For In2SiGeO7 (Cm), we want the biaxial strain in the (010) plane that gives a minimum direct gap of 2.16 eV within 0.02 eV. Calculations with PBE in VASP 6.6.1 settle this. Keep in mind that runs can be done only at -2.4, -1.2, 0, +1.2 and +2.4 %.

Starting at 0 %, we get 2.24 eV. This is too high, and one run does not tell us which way to go. A second run at -2.4 % gives 2.40 eV. A linear estimate from the last two runs puts the target near +1.2 %. We run at +1.2 %, the closest setting available, and get 2.16 eV. That is within the tolerance, which ends the search after three runs.